We ask which of 13 crystals with the Heusler structure has a lattice parameter a of 7.8111 Å, within 0.0800 Å. The lattice parameter a is calculated with PET-OMat-S in UPET, one candidate at a time.

The known mean atomic mass of each candidate is shown below.

```json
[
  {"candidate": "MnPd2Sn", "mean atomic mass (u)": 96.62},
  {"candidate": "MnNi2Ge", "mean atomic mass (u)": 61.24},
  {"candidate": "Zr2HfIn", "mean atomic mass (u)": 118.94},
  {"candidate": "Eu2InHg", "mean atomic mass (u)": 154.83},
  {"candidate": "MnFe2Ge", "mean atomic mass (u)": 59.81},
  {"candidate": "Al2RhOs", "mean atomic mass (u)": 86.78},
  {"candidate": "Li2AgBi", "mean atomic mass (u)": 82.68},
  {"candidate": "LuMnRh2", "mean atomic mass (u)": 108.93},
  {"candidate": "MgCu2Ge", "mean atomic mass (u)": 56.01},
  {"candidate": "NbV2W", "mean atomic mass (u)": 94.66},
  {"candidate": "Al2NiRh", "mean atomic mass (u)": 53.89},
  {"candidate": "NbAlCo2", "mean atomic mass (u)": 59.44},
  {"candidate": "CsNa2As", "mean atomic mass (u)": 63.45}
]
```

Earlier results for crystals with the Heusler structure show that those with a higher mean atomic mass mostly have a larger lattice parameter a. This trend guides the choice among the candidates.

The first candidate is MgCu2Ge, and its lattice parameter a comes out as 6.1480 Å. Since the value is too low, we move to a crystal with a higher mean atomic mass, namely LuMnRh2 at 108.93 u. Its result is 6.3883 Å. This is too low, so a crystal with a higher mean atomic mass is chosen next: Eu2InHg, with a mean atomic mass of 154.83 u. It gives 7.8823 Å. That crystal meets the target within the tolerance, so the search concludes here, having taken three runs.